# MgAg (CsCl type): pressure required for a given maximum zone-centre phonon frequency without LO shift

Question: at which pressure does the maximum zone-centre phonon frequency without LO shift of MgAg (CsCl type) reach 248.59 cm⁻¹, within 2.00 cm⁻¹? Answered by calculations with LDA in SIESTA. Restriction: the setting is limited to 0, 2.5, 5 and 10 GPa.

Starting at 0 GPa: 225.46 cm⁻¹. Since the first run already sat at an end of the range and came out too low, every remaining candidate lies on one side of it. Next: 2.5 GPa. Result: 237.86 cm⁻¹. The last two runs, joined by a straight line, put the target near 4.7 GPa. Run at 5 GPa, the closest available: 247.19 cm⁻¹. 247.19 cm⁻¹ at 5 GPa is within the tolerance. Search finished after three runs.